Screening of crystals that contain oxygen for elastic constant C44

The aim is to find, among 11 crystals that contain oxygen, one with an elastic constant C44 of 12.17 GPa to within 3.00 GPa. Candidates are calculated one after another using PBEsol in the unnamed code. For each candidate, the formation energy is known from earlier calculations and is given here.

| candidate | structure | formation energy (eV/atom) |
|---|---|---|
| AlInCu2O4 | P-3m1 | -1.5351 |
| K2BrClO6 | R3m | -0.7753 |
| Y3AlO6 | R3 | -3.4063 |
| NaTaO2 | P6_3/mmc | -2.2951 |
| Au4SO | P-43m | 0.0270 |
| Sc2O3 | R-3 | -3.5549 |
| ScAuO2 | R-3m | -2.2621 |
| Cs2Sn2O3 | R-3m | -1.4622 |
| GeO2 | P4_12_12 | -1.6528 |
| La2CoO4 | I4/mmm | -2.6787 |
| CaInAsO | P6_3mc | -1.4428 |

For crystals that contain oxygen, earlier results indicate that the elastic constant C44 is mostly lower where the formation energy is higher. This trend guides the choice.

As a starting point, NaTaO2 is calculated, giving an elastic constant C44 of 79.80 GPa. Too high a result leads to Au4SO, a candidate with a higher formation energy (0.0270 eV/atom). The calculation gives 2.69 GPa. Too low a result leads to K2BrClO6, a candidate with a lower formation energy (-0.7753 eV/atom). The calculation gives 12.42 GPa. With this value inside the tolerance, the search is complete after three runs.